The aim is to locate the pressure for which Be2PtRu (P4/mmm) has a lattice parameter c of 5.617 Å, accurate to 0.001 Å, and SIESTA 5.4.2 calculations at the PBE level serve this purpose. Because runs can be performed only at 0, 2, 4, 6 and 8 GPa, the discussion that follows is confined to these settings.

Starting at 6 GPa, one obtains 5.612 Å.
The result so far was too low, and since pressure usually shortens the lattice parameters, the next run used 4 GPa, which gave 5.617 Å.
As this result falls within the tolerance around the target of 5.617 Å, the search stopped at this point.